Among 11 germanium-doped crystals that contain sulfur, we look for a gap between filled and empty levels of 1.42 eV, allowing a tolerance of 0.08 eV. The gap between filled and empty levels is computed with r2SCAN in the unnamed plane-wave code, one candidate at a time. Values of the distance to the site's neighbours are already available for all candidates from earlier calculations and are summarized in the following table.

```
candidate  crystal structure                      defect  mean distance to neighbours (Å)
In2HgS4             I4_1/amd  Ge-doped, cell of 28 atoms                            2.546
CdS                 wurtzite  Ge-doped, cell of 48 atoms                            2.659
ZnAg2SiS4                 Pc  Ge-doped, cell of 32 atoms                            2.227
BeS              zinc blende  Ge-doped, cell of 54 atoms                            2.271
SiS2                   I-42d  Ge-doped, cell of 48 atoms                            2.228
ZnAg2SnS4              I-42m  Ge-doped, cell of 32 atoms                            2.252
BeAg2SnS4                I-4  Ge-doped, cell of 32 atoms                            2.246
CuCSN                    R3m  Ge-doped, cell of 52 atoms                            1.673
SnS2                   Fd-3m  Ge-doped, cell of 48 atoms                            2.444
GaCdSbS                  R3m  Ge-doped, cell of 28 atoms                            2.591
Cu2ZnSnS4              I-42m  Ge-doped, cell of 32 atoms                            2.580
```

Earlier results for germanium-doped crystals that contain sulfur show that those with a larger distance to the site's neighbours mostly have a smaller gap between filled and empty levels. This tendency guides the choice among the candidates.

1. The first candidate is Ge-doped CdS, with a gap between filled and empty levels of 0.63 eV.
2. This is too low, so a crystal with a smaller distance to the site's neighbours comes next: Ge-doped SnS2, whose distance to the site's neighbours is 2.444 Å. It gives 1.39 eV.

The search thus ends with this crystal, which meets the target within the tolerance.